A value of the strain along [100] under uniaxial stress is sought for which AlGa2As3 (Cm) has a volume per atom of 23.506 Å³, within 0.008 Å³. The volume per atom is calculated with MACE-MPA-0 using MACE. Runs are limited to the following settings: -1.5, -1, -0.5 and 0 %.

At 0 %, a value of 23.561 Å³ is obtained.

A value that is too high has been obtained up to this point. Given that stretching a crystal usually gives it more volume, the next run is made at -0.5 %. The result is 23.510 Å³.

With this result inside the tolerance, the search is complete after two runs.